Finding the pressure that sets the band gap of Ca2ZnN2 (I4/mmm)

At which pressure does the band gap of Ca2ZnN2 (I4/mmm) reach 0.601 eV, within 0.020 eV? Calculations with PBE in SIESTA answer this. The choice of setting is limited to 0, 4, 8 and 16 GPa.

The calculation at 0 GPa comes first. It gives 0.696 eV.

Run one used an end setting and came out too high. That leaves settings on one side only. Next is 8 GPa, which gives 0.516 eV.

A linear estimate from the last two runs gives about 4.2 GPa. The closest setting we can use is 4 GPa. The result is 0.603 eV.

This meets the target 0.601 eV. No further runs are needed.